The aim is to find, among 10 crystals that contain tellurium, one whose minimum direct gap comes to 0.265 eV, within 0.040 eV. I ran r2SCAN+D3(BJ)-ATM in the unnamed plane-wave code for one candidate at a time. The structures used here had already been relaxed with PBE+D3(BJ). For all candidates the mean atomic mass was known beforehand, as listed here.

| candidate | structure | mean atomic mass (u) |
|---|---|---|
| Bi3SbTe6 | Cm | 151 |
| InSbTeSe2 | R3m | 104 |
| Al2GaIn9Te3Se9 | P31m | 94 |
| Mo4TeSe4S3 | Cm | 77 |
| CaPTe3 | R-3 | 91 |
| CaAsTe3 | R-3 | 100 |
| BiSbTe3 | C2/m | 143 |
| BiSb3Te5Se | R3m | 129 |
| In3TeSeS | Cm | 97 |
| Bi3Sb3Te5Se4 | Cm | 130 |

Among crystals that contain tellurium, the earlier calculations mostly pair a higher mean atomic mass with a smaller minimum direct gap. I applied this rule only to crystals that contain tellurium when choosing the next candidate. For the first candidate, In3TeSeS, I obtained 0.733 eV. Too high. I picked BiSb3Te5Se next, with a higher mean atomic mass of 129 u, and obtained 0.252 eV. With this result within the tolerance, the search is over after two runs, and this is the crystal I was after.